Search over biaxial strain in the (110) plane for a specified mean nearest-neighbour distance of ZrCo2Si2 (I4/mmm)

The aim is to establish, by r2SCAN calculations in the unnamed plane-wave code, the biaxial strain in the (110) plane at which the mean nearest-neighbour distance of ZrCo2Si2 (I4/mmm) equals 2.328 Å to within 0.002 Å. For this study, calculations are possible at -3, -2, -1 and 0 % and at no other setting.

We began at 0 %, which gives 2.356 Å.
Because stretching a crystal usually moves its atoms apart, a value that is too high points towards -1 %. That setting is run next and yields 2.343 Å.
The last two runs, joined by a straight line, point to about -2.2 %. The run at -2 %, the nearest available, gives 2.329 Å.
This is within tolerance of the target, so the search ends after three runs.